# Search among elemental crystals for a target shear modulus

Which of 12 elemental crystals has a shear modulus of 63.0 GPa, within 5.0 GPa? Candidates are calculated one by one, using PBE in GPAW 26.7.0.

Values of volume per atom from earlier calculations are available for all candidates and are given here.

```
candidate      volume per atom (Å³)
Fe (I4/mmm)                   10.92
Pb (fcc)                      31.78
Li (bcc)                      20.32
Ca (P6_3/mmc)                 42.39
Ir (hcp)                      14.51
Cs (bcc)                     116.57
Si (Cmcm)                     22.07
Ti (P6/mmm)                   17.10
Na (I4/mmm)                   37.03
Cr (bcc)                      11.56
Te (Pm-3m)                    32.51
Al (P6_3/mmc)                 16.58
```

Among elemental crystals, a larger volume per atom has generally gone with a lower shear modulus in earlier results, and the search is steered accordingly.

Starting with Pb, the shear modulus comes out at 11.6 GPa. The value falls short of the target. We therefore moved to Cr, whose volume per atom is smaller at 11.56 Å³, and obtained 126.6 GPa. From the last two results, a linear estimate puts the target at a volume per atom of roughly 22.74 Å³. Among those left, Si is nearest with 22.07 Å³. It yielded 47.2 GPa. The straight line through the two latest results meets the target at a volume per atom of about 19.98 Å³. Among the remaining crystals Li, with 20.32 Å³, is closest, and its result is 4.3 GPa. Contrary to the rule of thumb, Li took the value further from the target, which shows that more than the volume per atom is involved. Next comes Ir, chosen for its smaller volume per atom of 14.51 Å³ because the last result was too low, and it yields 147.2 GPa. Since the value is too high, the search moves to a larger volume per atom and takes Ti (17.10 Å³), which yields 62.7 GPa. This crystal meets the requirement, and no further candidates need checking.